## Searching crystals that contain bismuth for a target effective electron mass

Question: which of 15 crystals that contain bismuth has an effective electron mass of 0.18 mₑ, within 0.03 mₑ? The effective electron mass is calculated one candidate at a time with r2SCAN in VASP.

Earlier calculations give the minimum direct gap of each candidate:

```
candidate,minimum direct gap (eV)
LuSc2BiO6 (P4/mmm),2.2
TlBiS2 (R-3m),0.7
TaSn2BiO6 (R-3),2.5
LiMoBiO6 (Imma),1.9
NbBiO4 (Cmmm),1.7
Cs2AgBiCl6 (Fm-3m),3.2
ScIn3Bi2N6 (C2),0.8
ScAl2BiO6 (P4/mmm),2.8
BiCN2F (Cmcm),1.8
NaPb2BiO6 (P4mm),1.1
TaNbBi2O8 (P2/c),3.8
Al4Bi2SbAs (P-42m),0.8
Bi5Sb3Te12 (Pm),0.9
Ba2Bi2O5 (P2_1/c),2.4
Ca8Bi3SbO2 (Amm2),1.5
```

In earlier results for crystals that contain bismuth, minimum direct gap and effective electron mass mostly rise together: a larger minimum direct gap goes with a larger effective electron mass. The next candidate is chosen on that basis.

Run 1, LiMoBiO6: 0.99 mₑ. The result is too high. Moving to a smaller minimum direct gap, TlBiS2 at 0.7 eV gives 0.19 mₑ. This crystal matches the target within the tolerance, which ends the search after two runs.